Finding the pressure at which AuSbPI (Pmc2_1) reaches the wanted density

We want to know at which pressure the density of AuSbPI (Pmc2_1) comes to 8.25 g/cm³, give or take 0.02 g/cm³. The calculations were done with PBE+D3(BJ) in VASP. I should say that runs are possible at 0, 1, 2 and 4 GPa and at nothing in between.

I started at 2 GPa, which gave 8.37 g/cm³. Up to now the value is too high. It is known that pressure raises the density. Following that, the search moves on to 0 GPa, where the result is 8.13 g/cm³.

Going by a straight line through the last two points, the target should be reached near 1.0 GPa. The nearest available setting, 1 GPa, gave 8.25 g/cm³. That meets the target within the tolerance, so there was no need to go further. In all, the search used three runs.

For reference, this is the full list of runs, in the same order as they were carried out.

| pressure (GPa) | density (g/cm³) |
|---|---|
| 2 | 8.37 |
| 0 | 8.13 |
| 1 | 8.25 |